## Finding the biaxial strain in the (001) plane that gives ZrHfTi2Si4 (Pm) a wanted volume per atom

We want the volume per atom of ZrHfTi2Si4 (Pm) to be 16.83 Å³, within 0.03 Å³, and vary the biaxial strain in the (001) plane to get there. The calculations use PBE in SIESTA 5.4.2. Possible runs are restricted to the settings 0, +1.2, +2.4 and +3.6 %.

At 0 % the result is 16.37 Å³. Current value: too low. Because stretching a crystal usually gives it more volume, the search moves toward +1.2 %. Result: 16.60 Å³. A straight line through the last two runs reaches the target at about +2.4 %. The nearest available setting is +2.4 %, which gives 16.83 Å³. This is within the tolerance, so the search stops here.

Below is the full list of runs, in the same order as they were made.

```
strain (%)  volume per atom (Å³)
0                          16.37
1.2                        16.60
2.4                        16.83
```